Strain along [0001] under uniaxial stress and the volume per atom of Ga5InAs6 (P3m1)

We seek the strain along [0001] under uniaxial stress at which Ga5InAs6 (P3m1) has a volume per atom of 23.42 Å³, within 0.02 Å³. The answer comes from PBEsol calculations in GPAW. The available settings are -3, -2, -1 and 0 %. No others can be used.

The search begins at 0 %, with a result of 23.86 Å³. The value so far is too high. It is known that stretching a crystal usually gives it more volume. The next run therefore used −2 % and gave 23.55 Å³. Drawing a straight line through the last two results gives about −2.8 %. The run at −3 %, the nearest setting, yields 23.41 Å³. The result lies within the tolerance. No further runs are needed.